Band gap of Na2TaNbO6 (Pmm2) as a function of pressure

The pressure at which the band gap of Na2TaNbO6 (Pmm2) equals 3.903 eV, to within 0.005 eV, is found by calculations in GPAW with HSE06@PBE. Before these calculations, the structures were relaxed with r2SCAN. Only the following settings are available for calculation: 0, 3, 6, 9 and 12 GPa.

The search begins at 6 GPa, where the value is 3.918 eV. Too high, direction unknown. Second run at 3 GPa: 3.894 eV. The search ends without a match. The neighbouring settings 3 GPa and 6 GPa give results on either side of 3.903 eV, and both lie outside the tolerance. The nearer of the two is 3 GPa (3.894 eV). Linear interpolation places the target at about 4.1 GPa.